For HfCu2P2 (P-3m1), which biaxial strain in the (0001) plane gives a density of 8.242 g/cm³, within 0.010 g/cm³? Each run is a PET-OMAD-S calculation in UPET. The set of possible settings is fixed. It consists of -1.5, -1, -0.5 and 0 %.

Start at 0 %. Result: 8.214 g/cm³. Because stretching a crystal usually lowers its density and the current value is too low, the next setting to try is -1 %. This yields 8.313 g/cm³. Draw a straight line through the last two results. It meets the target at roughly -0.28 %. Next run: -0.5 %, giving 8.264 g/cm³. No setting meets the tolerance. -0.5 % and 0 % are neighbouring settings. The target 8.242 g/cm³ lies between their results, but neither result is close enough. The closer one is -0.5 %, with 8.264 g/cm³. A straight line between the two results reaches the target at about -0.28 %.

The table lists all runs described above, in the order they were made.

```
strain (%)  density (g/cm³)
0                     8.214
-1                    8.313
-0.5                  8.264
```